### Finding a crystal with the wanted maximum zone-centre phonon frequency without LO shift among crystals that contain strontium

Goal: find which of 11 crystals that contain strontium comes to a maximum zone-centre phonon frequency without LO shift of 244 cm⁻¹, within 30 cm⁻¹. I ran PBEsol in VASP, one candidate after another. The mean nearest-neighbour distance of each candidate is already known from earlier calculations, and I list it in the table below.

```
candidate                  mean nearest-neighbour distance (Å)
SrPt2 (cubic Laves)                                     2.9001
SrTaSe2 (P-6m2)                                         2.7147
SrHfCu10 (P6/mmm)                                       2.5161
SrBe2N2 (I4/mcm)                                        1.8577
Sr2PtSeO6 (C2/m)                                        1.9847
SrBiSbO6 (P312)                                         2.0827
Sr3NiO4 (Pm-3m)                                         2.4800
Sr2Hg (I4/mmm)                                          3.3743
SrPbO3 (cubic perovskite)                               2.2918
Sr2SiCN4 (C2/m)                                         1.6996
SrTi2SnO6 (Fm-3m)                                       2.1110
```

The choice follows a trend seen earlier among crystals that contain strontium, where a larger mean nearest-neighbour distance mostly goes with a lower maximum zone-centre phonon frequency without LO shift. For Sr2PtSeO6, the first one I calculated, the maximum zone-centre phonon frequency without LO shift is 652 cm⁻¹. That is too high, so next is a crystal with a larger mean nearest-neighbour distance: SrPbO3, with 2.2918 Å. It gives 623 cm⁻¹. Above the target, so I went to a larger mean nearest-neighbour distance. SrTaSe2 (2.7147 Å) gives 258 cm⁻¹. That is close enough to 244 cm⁻¹, so the search ends with this crystal.